Dependence of the density of YAgO2 (P6_3/mmc) on pressure

At which pressure does the density of YAgO2 (P6_3/mmc) equal 6.434 g/cm³, within 0.030 g/cm³? PBEsol calculations in VASP are used to answer this. Runs are available at 0, 4, 8, 12 and 16 GPa and at no intermediate or further settings.

The run at 0 GPa is the first and gives 5.887 g/cm³.

So far the result is too low. From physics, pressure raises the density. Accordingly, 4 GPa was run next, and it gave 6.083 g/cm³.

Drawing a straight line through the last two points puts the target near 11.2 GPa. The run at 12 GPa, the nearest available setting, gives 6.427 g/cm³.

Since this is close enough to 6.434 g/cm³, the search is complete.

The following table gives every run described above, in the order performed.

| pressure (GPa) | density (g/cm³) |
|---|---|
| 0 | 5.887 |
| 4 | 6.083 |
| 12 | 6.427 |